r2SCAN calculations in VASP are used to find the shear strain between [100] and [010] at which NiPtSi2 (Pm) has a mean nearest-neighbour distance of 2.322 Å, to within 0.001 Å. Runs are limited to 0, +1.5, +3 and +4.5 %.

At 0 % the calculation gives 2.328 Å.

With the first run at one end of the range and its value too high, there is only one direction left to search. +1.5 % comes next and yields 2.325 Å.

From a linear estimate, the target lies at about +3.0 %. Running the nearest setting, +3 %: 2.322 Å.

This is within the tolerance, so the search ends.

All runs described above are listed below in the order in which they were made.

| strain (%) | mean nearest-neighbour distance (Å) |
|---|---|
| 0 | 2.328 |
| 1.5 | 2.325 |
| 3 | 2.322 |